At which pressure does BaTiO3 (R3m) have a minimum direct gap of 2.622 eV? A deviation of up to 0.050 eV is accepted. The search uses PBE calculations run in PySCF. The set of accessible settings is limited to 0, 5, 10 and 15 GPa.

At 10 GPa, the first run gives 2.293 eV. The result lies below the target. The direction of change is not yet known. A second run follows at 15 GPa. It gives 1.986 eV.

A linear estimate from the last two runs gives about 4.6 GPa. The closest setting available is 5 GPa. The run there gives 2.650 eV. This value is within the tolerance around the target of 2.622 eV. The search is complete after three runs.